Which of 8 crystals of space group Pmmn has an effective hole mass of 2.7 mₑ, within 0.1 mₑ? To answer this, candidates are calculated one after another using PBEsol in GPAW. The candidates and their band gap, as obtained in earlier calculations, are tabulated below.

```
candidate  band gap (eV)
Li6BiSb            0.480
Mg2Zn2OF6          3.687
Cs3AgGe4           0.898
Mg2Hg2OF6          2.000
CsRbO2             1.816
Cs3CuGe4           0.894
SiGe2SnO8          1.681
TiSiGe2O8          1.639
```

Earlier results for crystals of space group Pmmn show that those with a larger band gap mostly have a larger effective hole mass, and this guides the choice of candidates.

The first candidate is SiGe2SnO8, whose effective hole mass comes out at 1.3 mₑ. With the value below the target, a candidate with a larger band gap is needed, and Mg2Zn2OF6 (3.687 eV) gives 2.7 mₑ. This crystal is therefore the one being looked for.